The task is to find the pressure that brings the lattice parameter a of CaCO3 (R-3c) to 4.9963 Å, within 0.0020 Å, using r2SCAN in VASP. Here the choice is fixed in advance: a run is possible at 0, 2, 4 and 6 GPa and at no other setting.

At 0 GPa, the first calculation comes out at 5.0141 Å. So far the result is too high. We know that pressure usually shortens the lattice parameters. That points us to 4 GPa, which comes out at 4.9795 Å. If the change were linear, the target would be at about 2.1 GPa. Nearest to that is 2 GPa, and the run there gives 4.9959 Å. Close enough to 4.9963 Å, and the search ends after three runs.